At what share of Hf replaced by Al does Hf5NbC6 (C2/m) reach a formation energy of -0.452 eV/atom, within 0.100 eV/atom? I addressed this with a series of PBE calculations in ABINIT. Calculations can be carried out only at the following settings: 0, 20, 60, 80 and 100 %.

My first run used 60 % and gave a value of -0.098 eV/atom. The result is too high, but one point cannot show the direction of change, so I added a run at 100 %. This gave 0.291 eV/atom.

A linear estimate from the last two runs places the target near 24 %. I therefore ran at 20 %, the closest setting available, and obtained -0.650 eV/atom. For the adjacent settings 20 % and 60 %, the results enclose -0.452 eV/atom but remain outside the tolerance. I found the closest agreement for 20 %, with -0.650 eV/atom. Linear interpolation between 20 % and 60 % suggests that the target corresponds to about 34 %.